**ScGaN2 (P3m1): biaxial strain in the (0001) plane required for a target strain normal to the plane**

The question is at which biaxial strain in the (0001) plane the strain normal to the plane of ScGaN2 (P3m1) reaches 1.56 %, within 0.20 %. Calculations with r2SCAN in VASP answer it. Calculations are available only at -2, -1, +1 and +2 %.

The first run, at +2 %, gives -2.47 %. The value so far is too low. Since a crystal that is stretched in a plane usually gets thinner across it, the next setting is +1 %, which gives -1.20 %. A straight line through the last two runs reaches the target at about -1.2 %. The nearest available setting, -1 %, gives 1.16 %. The last step went the right way but not far enough, so the next run is at -2 %. It gives 2.12 %. The search ends without a match. The settings -2 % and -1 % are neighbours whose results bracket the target of 1.56 %, though both miss the tolerance. The closest result is that of -1 %, at 1.16 %, and a linear estimate puts the target at about -1.4 %.